Which of 8 crystals of space group P6_3/mmc has a density of states near the Fermi level of 0.24 states/eV per atom, to within 0.02 states/eV per atom? We calculate the density of states near the Fermi level for one candidate at a time, using vdW-DF in SIESTA 5.4.2. We start from structures that had already been relaxed with r2SCAN. The mean atomic mass is already known for every candidate and is listed in the table below.

```
candidate,mean atomic mass (u)
Pd2Si,80.3
InAg2,110.2
InNi2,77.4
InCu2,80.6
CaIn2,89.9
V2InC,57.2
AlAu2,140.3
AlPt2,139.0
```

For crystals of space group P6_3/mmc, earlier results indicate that mean atomic mass and density of states near the Fermi level mostly run against each other. A higher mean atomic mass tends to mean a smaller value of density of states near the Fermi level, and we let this steer the search. Beginning with InAg2, we find 0.27 states/eV per atom. We are above the target and therefore move to a higher mean atomic mass. For AlPt2, at 139.0 u, we find 0.30 states/eV per atom. The result for AlPt2 moved away from the target, against the rule of thumb, so the mean atomic mass is not all that counts. We continue the search. Since the result is too high, we choose AlAu2, whose mean atomic mass of 140.3 u is higher. The calculation gives 0.24 states/eV per atom. The result meets the condition, so this is the crystal sought, found after three runs.